This section finds the biaxial strain in the (0001) plane giving TaNbP2 (P-6m2) a mean nearest-neighbour distance of 2.531 Å, within 0.001 Å, using PBEsol calculations in VASP 6.6.1. The permitted settings are 0, +0.75, +1.5 and +2.25 %. No other values can be requested.

The first run, at +2.25 %, gives 2.536 Å. The current value is too high. Since stretching a crystal usually moves its atoms apart, the next setting is +0.75 %, which gives 2.525 Å. The last two runs, joined by a straight line, give an estimate of +1.57 %. At +1.5 %, the nearest setting available, the result is 2.531 Å. This value meets the target within the tolerance, and the search is finished after three runs.